### Target volume per atom of Ba4NaBi3O (I4/mcm) and the corresponding strain along [001] under uniaxial stress

A volume per atom of 36.06 Å³, within 0.03 Å³, was sought for Ba4NaBi3O (I4/mcm) by varying the strain along [001] under uniaxial stress. All runs were performed with PBEsol in VASP. Results can be obtained at 0, +1, +2 and +3 %, and at no other settings.

A first run was made at 0 % and gave 35.72 Å³.
The result up to this point was too low. This, together with the fact that stretching a crystal usually gives it more volume, led to +1 % being calculated next, and 35.85 Å³ was obtained.
According to a straight line through the two latest results, the target lies at about +2.6 %. At +3 %, the nearest possible setting, 36.13 Å³ was obtained.
Since the target falls between the values obtained at +1 % and +3 %, the next run was placed at +2 %, giving 35.98 Å³.
The search was concluded without success. Neighbouring settings +2 % and +3 % give results on either side of 36.06 Å³, but outside the tolerance. A linear estimate puts the target at roughly +2.5 %, while the best available result is 36.13 Å³, for +3 %.